### Finding the share of Se replaced by Te at which PdPtSe2S2 (single layer) reaches a target lattice parameter a

We look for the share of Se replaced by Te that brings the lattice parameter a of PdPtSe2S2 (single layer) to 5.5762 Å (tolerance 0.0040 Å), calculating with PBEsol in GPAW. Only a fixed set of settings can be run here: 0, 25, 50, 75 and 100 %.

A first run at 0 % comes out at 5.5182 Å.

Too low on the first run, at the edge of the range. Only one direction is left to search. With 25 %, the result is 5.5419 Å.

A straight line through the last two runs reaches the target at about 61 %. The nearest available setting is 50 %, which gives 5.5626 Å.

The linear estimate from the last two runs is about 66 %. The closest available setting is 75 %, and it gives 5.5767 Å.

Close enough to the target of 5.5762 Å. The search ends after four runs.